**Selecting a crystal from crystals that contain magnesium by its effective electron mass**

The question in this part is which of 12 crystals that contain magnesium has an effective electron mass of 0.83 mₑ, within 0.01 mₑ, where the effective electron mass is calculated for one candidate at a time with r2SCAN in the unnamed plane-wave code. The table below gives the band gap for each candidate, taken from earlier calculations.

| candidate | band gap (eV) |
|---|---|
| MgCd3Se2S2 (Cmm2) | 1.74 |
| MgZnSnO3 (P3m1) | 1.31 |
| Mg4ZnO5 (Immm) | 4.07 |
| Mg2Sb3AsO12 (Cmm2) | 1.85 |
| MgHfIn2O6 (P-3m1) | 1.94 |
| BaMgC4 (Cmmm) | 2.17 |
| MgPbAsP (I2_12_12_1) | 0.48 |
| Mg3Zn3N4 (P2/m) | 1.33 |
| MgHfAl2O6 (R3) | 5.86 |
| Mg2HfSnO6 (R3) | 4.68 |
| MgZnGaAgS4 (I-4) | 2.41 |
| Mg2SnSe3 (P-3m1) | 0.97 |

Among crystals that contain magnesium, previous results suggest that when the band gap is larger, the effective electron mass is mostly larger too, so this relation was used to select candidates.

I started with Mg2HfSnO6, and its effective electron mass comes out as 0.43 mₑ. This is too low, so the next candidate should have a larger band gap: MgHfAl2O6, with a band gap of 5.86 eV, which gives 0.84 mₑ. MgHfAl2O6 meets the target with 0.84 mₑ, so the search ends after two runs.